This section describes a search for the share of Bi replaced by Sb that brings the lattice parameter b of Bi2Te3 (C2/m) to 4.357 Å, within 0.005 Å. All runs use LDA in CP2K 2026.2. The set of admissible settings is restricted to 0, 25, 50, 75 and 100 %.

An initial calculation at 75 % yields 4.283 Å. This is too low. Since a single run does not show in which direction to move, a second run is made at 50 %, giving 4.308 Å. On a linear estimate from the last two runs, the target lies near 1 %. The closest setting available is 0 %, and the result there is 4.358 Å. This result is within the tolerance, and the search ends after three runs.